Task: find the share of Ta replaced by Nb that gave Ta3CN2 (Amm2) a lattice parameter b of 9.2450 Å, to within 0.0040 Å. The calculations were done with PBE in CP2K. Only 0, 33.3, 66.7 and 100 % were open to calculation, so the answer had to be chosen from among these values.

The first run, at 0 %, gave 9.1873 Å.

With the first run at the end of the available range and its result too low, every remaining candidate lay on one side. We took 66.7 % next and obtained 9.2339 Å.

Moving the right way but not far enough, we took a further step to 100 %. It gave 9.2543 Å.

The search stopped at the neighbouring settings 66.7 % and 100 %. Their results enclosed the target of 9.2450 Å, yet neither came within the tolerance. Of the two, 100 % came closer, giving 9.2543 Å. Interpolating in a straight line gave an estimate of about 85 %.